The aim is to find, among 14 films that contain phosphorus, one with a surface energy of 2.25 J/m² to within 0.05 J/m². Candidates are calculated one after another using PET-OMat-S in UPET.

For each candidate, the mean nearest-neighbour distance is known from earlier calculations and is given here.

```json
[
  {"candidate": "In3AsP2(110)", "crystal structure": "P4mm", "film": "8.5 Å", "mean nearest-neighbour distance (Å)": 2.57},
  {"candidate": "AlInP2(11-20)", "crystal structure": "R3m", "film": "8.0 Å", "mean nearest-neighbour distance (Å)": 2.40},
  {"candidate": "FeP2(010)", "crystal structure": "Pnnm", "film": "16.9 Å", "mean nearest-neighbour distance (Å)": 2.23},
  {"candidate": "BaZn2P2(100)", "crystal structure": "I4/mmm", "film": "7.9 Å", "mean nearest-neighbour distance (Å)": 2.56},
  {"candidate": "CoP2(010)", "crystal structure": "P2_1/c", "film": "11.1 Å", "mean nearest-neighbour distance (Å)": 2.19},
  {"candidate": "Al3Ga2AsP4(11-20)", "crystal structure": "R3m", "film": "5.9 Å", "mean nearest-neighbour distance (Å)": 2.37},
  {"candidate": "Ga3SbAsP(11-20)", "crystal structure": "P3m1", "film": "6.1 Å", "mean nearest-neighbour distance (Å)": 2.46},
  {"candidate": "Al2In2BP5(010)", "crystal structure": "Cm", "film": "7.7 Å", "mean nearest-neighbour distance (Å)": 2.23},
  {"candidate": "FeNiP4(110)", "crystal structure": "P2/m", "film": "5.0 Å", "mean nearest-neighbour distance (Å)": 2.22},
  {"candidate": "P3N5(100)", "crystal structure": "Imm2", "film": "3.9 Å", "mean nearest-neighbour distance (Å)": 1.58},
  {"candidate": "Ga3Sb2P(11-20)", "crystal structure": "P3m1", "film": "8.3 Å", "mean nearest-neighbour distance (Å)": 2.52},
  {"candidate": "Al2GaAs2P(100)", "crystal structure": "Imm2", "film": "9.9 Å", "mean nearest-neighbour distance (Å)": 2.42},
  {"candidate": "AlBP2(010)", "crystal structure": "Cm", "film": "5.0 Å", "mean nearest-neighbour distance (Å)": 2.04},
  {"candidate": "GaAlP2(010)", "crystal structure": "Pmc2_1", "film": "13.4 Å", "mean nearest-neighbour distance (Å)": 2.35}
]
```

For films that contain phosphorus, earlier results indicate that the surface energy is mostly lower where the mean nearest-neighbour distance is larger. This trend guides the choice.

Calculation begins with CoP2(010), which gives 1.47 J/m².

A smaller mean nearest-neighbour distance is needed after this low result, and AlBP2(010), at 2.04 Å, is calculated next, giving 0.92 J/m².

With AlBP2(010), the value moves away from the target despite the rule of thumb, so the mean nearest-neighbour distance cannot be all that counts. The search proceeds. Because the last result is too low, P3N5(100) is chosen next for its smaller mean nearest-neighbour distance, 1.58 Å. It yields 2.26 J/m².

In total three runs were needed to find the crystal that was looked for.